The strain along [11-20] under uniaxial stress required for a given minimum direct gap of CdPbSe2 (P6_3mc)

The question considered here is at which strain along [11-20] under uniaxial stress the minimum direct gap of CdPbSe2 (P6_3mc) reaches 2.131 eV, to within 0.009 eV. It is answered by calculations with GLLB-SC in GPAW. These calculations start from structures that had been relaxed with r2SCAN. It should be understood that results can be obtained solely at -4.5, -3, -1.5 and 0 %.

At 0 %, the starting point, the result is 2.312 eV. A value that is too high at the extreme setting used first confines the search to one side. Accordingly, the next run is made at -3 % and gives 2.200 eV. A linear estimate from the last two results places the target near -4.8 %. The run is therefore made at -4.5 %, the closest setting available, and yields 2.135 eV. It agrees with the target of 2.131 eV within the tolerance, which concludes the search.